Which pressure brings the density of GaN (zinc blende) to 6.166 g/cm³, within 0.010 g/cm³, was established by successive SevenNet-0 calculations with SevenNet. Only the settings 0, 2, 4, 6 and 8 GPa can be examined, as the runs are restricted to these values.

The search begins at 6 GPa, where the value is 6.107 g/cm³.

It is known that pressure raises the density. As the result so far was too low, the search continued with 8 GPa, yielding 6.166 g/cm³. This is close enough to the target of 6.166 g/cm³, and the search ended after two runs.